Which pressure gives Al2Ga2P3N (R3m) a mean nearest-neighbour distance of 2.2157 Å, within 0.0020 Å? Each run is a MACE-MPA-0 calculation in MACE 0.3.16. Only the settings 0, 1.5, 3 and 6 GPa are open for runs.

First run at 3 GPa: 2.2056 Å. The last result is too low, and pressure usually brings the atoms closer together. The next run therefore uses 1.5 GPa and gives 2.2155 Å. That lies close enough to the target of 2.2157 Å, and the search stops here after two runs.